A screen of crystals that contain titanium for a chosen Debye temperature

Using r2SCAN in the unnamed plane-wave code, we calculate the Debye temperature of 15 crystals that contain titanium one by one until a value of 729 K, within 20 K, is found.

Values of the mean nearest-neighbour distance are already available for all candidates from earlier calculations and are summarized in the following table.

```
candidate  structure  mean nearest-neighbour distance (Å)
HfTiCN        P4/mmm                               2.2144
Ti5Se4          I4/m                               2.5995
TiWC2         P4/mmm                               2.1544
TiVCN           P3m1                               2.0772
TiAl2Cu        P-6m2                               2.6379
Hf3TiO8         Immm                               2.0149
TiNbAlMo       F-43m                               2.7693
Ti6AlNi         Pm-3                               2.5105
HfTiPC        P4/mmm                               2.3579
Ti2CO           R-3m                               2.1225
KLaTi2O6       Fm-3m                               2.1123
TiMoN         I4_1md                               2.0616
TiAl2Rh        P-6m2                               2.6094
TiAl2W3C2       P3m1                               2.2737
TiNbCo6        P-6m2                               2.4450
```

Earlier results for crystals that contain titanium show a tendency for the Debye temperature to be lower when the mean nearest-neighbour distance is larger. This is used to guide the selection.

1. For TiNbCo6, the first candidate, the Debye temperature comes out as 548 K.
2. The value falls short of the target, so we turn to a smaller mean nearest-neighbour distance and calculate TiWC2 (2.1544 Å), which yields 720 K.

No further crystals need to be examined, since this one meets the target within the tolerance.